Screening crystals of two elements for a specified minimum direct gap

Target: a minimum direct gap of 6.647 eV ± 0.400 eV. Candidates: 8 crystals of two elements. Method: GLLB-SC, GPAW, one candidate per run. No relaxation was performed at this stage. The structures had already been relaxed with PBEsol. Known mean atomic mass of the candidates:

```
candidate	structure	mean atomic mass (u)
Si7Sn3	Imm2	55.3
SiO2	Ima2	20.0
GeC	R-3m	42.3
CdTe	wurtzite	120.0
GeO2	Ima2	34.9
Si3Sn	R3m	50.7
CO2	Ima2	14.7
LiCl	rock salt	21.2
```

For crystals of two elements, previous results show that the minimum direct gap is mostly smaller where the mean atomic mass is higher. The next candidate is chosen with this in mind.

Si3Sn is calculated first, giving a minimum direct gap of 0.825 eV. This is too low, so a crystal with a lower mean atomic mass is taken next: CO2, with 14.7 u. It gives 10.933 eV. Linear estimate from the last two results: a mean atomic mass of about 30.0 u. The closest candidate left is GeO2, at 34.9 u, which gives 6.795 eV. This crystal is therefore the one sought, and no further candidates are examined.